Using Quantum ESPRESSO 7.5 at the PBEsol level, we search for the pressure that brings the minimum optical phonon frequency of NiAs (NiAs type) to 117 cm⁻¹ within 1 cm⁻¹. The accessible settings are limited to 0, 2.5, 5, 7.5 and 10 GPa.

The first run, at 10 GPa, gives 140 cm⁻¹.

Starting from the outermost setting produced a result that was too high. This leaves one side of the range, and 5 GPa is tried next, giving 129 cm⁻¹.

A straight line through the last two runs reaches the target near -0.5 GPa. The nearest available setting, 0 GPa, gives 118 cm⁻¹.

This lies within the tolerance of the target, so the search ends after three runs.